Among 14 films that contain antimony, one with an ionisation energy of 4.398 eV, within 0.030 eV, is sought. Calculations with PBE in CP2K are run one candidate at a time. All structures come from an earlier relaxation with PBEsol. The band gap of every candidate is known from earlier calculations. We list them below.

```
candidate            crystal structure    film  band gap (eV)
InSb(001)                         Pa-3   7.9 Å            0.5
Ga4SbAsP2(11-20)                   R3m  10.0 Å            0.6
Al2SbAs(11-20)                    P3m1   6.3 Å            0.5
Al3Ga2Sb2As3(11-20)                R3m   4.2 Å            1.5
AlInSbN(11-20)                    P3m1   3.9 Å            1.5
Al5Sb4As(11-20)                    R3m   4.3 Å            1.5
K3Sb(110)                        Fm-3m  11.9 Å            0.4
Al2In3SbAs4(010)                    Cm   4.3 Å            1.6
Ga2SbAs(11-20)                     R3m  10.4 Å            0.6
LaSbO4(010)                       Pbcn  19.4 Å            2.6
Ga3SbAs2(11-20)                   P3m1   8.2 Å            0.8
Sb4Te3Se3(010)                    C2/m   6.2 Å            0.0
In3Sb2As(11-20)                   P3m1   9.0 Å            0.8
GaInSbAs(11-20)                    R3m   6.5 Å            0.2
```

Among films that contain antimony, a larger band gap mostly goes with a higher ionisation energy. This follows from earlier results and guides the search.

The search begins with Ga3SbAs2(11-20). Its ionisation energy is 4.746 eV. This is too high, so the next candidate has a smaller band gap: K3Sb(110), with 0.4 eV. It gives 2.658 eV. The value falls short of the target. Ga4SbAsP2(11-20), whose band gap is larger at 0.6 eV, is calculated next. It gives 4.866 eV. The value exceeds the target. InSb(001), whose band gap is smaller at 0.5 eV, is calculated next. It gives 4.401 eV. This crystal is the one we looked for. The search ends here.